**How the strain along [0001] under uniaxial stress sets the minimum direct gap of InGaZnO4 (R3m)**

The question here is at which strain along [0001] under uniaxial stress the minimum direct gap of InGaZnO4 (R3m) comes to 1.466 eV, to within 0.010 eV. Calculations with PBE in SIESTA are used to find it. The crystal structures were not relaxed with the same method. That step had already been done with PBEsol. Only the following settings can be computed: -3, -1.5, 0, +1.5 and +3 %.

We start with 0 % and obtain 1.358 eV.

We are too low so far, but one point alone does not show the direction. A run at −1.5 % gives 1.414 eV.

By a linear estimate through the last two runs, the target lies near −2.9 %. The run at −3 %, the nearest available setting, gives 1.464 eV.

That lies close enough to the target of 1.466 eV, and the search is complete after three runs.